### Search among crystals that contain chlorine for a set minimum direct gap

The search covers 9 crystals that contain chlorine, and ends when a candidate with a minimum direct gap of 2.811 eV, within 0.200 eV, is found. Each HSEsol calculation is done in the unnamed code. All structures used here had previously been relaxed with PBEsol. Each candidate's mean atomic mass is available beforehand and is given in the table.

```
candidate,structure,mean atomic mass (u)
Na2Ag3Cl5,C2/m,54.7
Ag5BiS4Cl2,Amm2,79.0
Ag5S4NCl2,Amm2,62.7
NaLi2Sc3N3Cl3,Cm,26.7
KNa2Cl3,Immm,31.9
Li2AuCl3,P-3m1,52.9
Ag5PS4Cl2,Amm2,64.1
Cs2SnCl6,Fm-3m,66.4
K2BrClO6,R3m,29.0
```

Earlier results for crystals that contain chlorine show that those with a higher mean atomic mass mostly have a smaller minimum direct gap, which guides the choice of candidate. Li2AuCl3 is tried first and gives 3.267 eV. Too high, so Na2Ag3Cl5 is chosen next for its higher mean atomic mass of 54.7 u. Its result is 3.232 eV. The value is above the target. The next candidate has a higher mean atomic mass: Ag5PS4Cl2, at 64.1 u, which gives 2.824 eV. This crystal is therefore the one that was looked for, and no further candidates need checking.